At which biaxial strain in the (110) plane does the in-plane stress of Ni4N (Pm-3m) reach -3.0 GPa, within 0.3 GPa? Calculations with PBEsol in VASP answer this. The available settings are limited to -1, -0.5, +0.5 and +1 %.

The search starts at +0.5 %, which gives 1.4 GPa. It is known that more stretching needs more tensile stress. The value so far being too high, -0.5 % was chosen next and gave -1.5 GPa.

By a straight line through the two latest values, the target lies at about -1.02 %. At -1 %, the nearest setting, the result is -3.0 GPa. The target is reached at -1 %, with -3.0 GPa. In total, three runs were needed.